## Search for the share of Al replaced by In that gives AlN (rock salt) the wanted volume per atom

Here the question is at what share of Al replaced by In the volume per atom of AlN (rock salt) comes to 12.9 Å³ within 0.2 Å³, and it is answered by PBE+D3 calculations run in CP2K 2026.2. At 0, 25, 50, 75 and 100 %, and at no other setting, runs could be performed.

A value of 8.3 Å³ is obtained in the first run, at 0 %. Here the opening run sat at a limit of the range and came out too low. The search therefore turns to the remaining side, where 50 % gives 11.0 Å³. A linear estimate from the last two points puts the target near 85 %, so the next run is at 75 %, the closest available setting. It yields 12.0 Å³. The linear estimate based on the last two runs is about 98 %. Running at the nearest available setting, 100 %, yields 13.0 Å³. The result meets the target of 12.9 Å³ within the tolerance, which ends the search.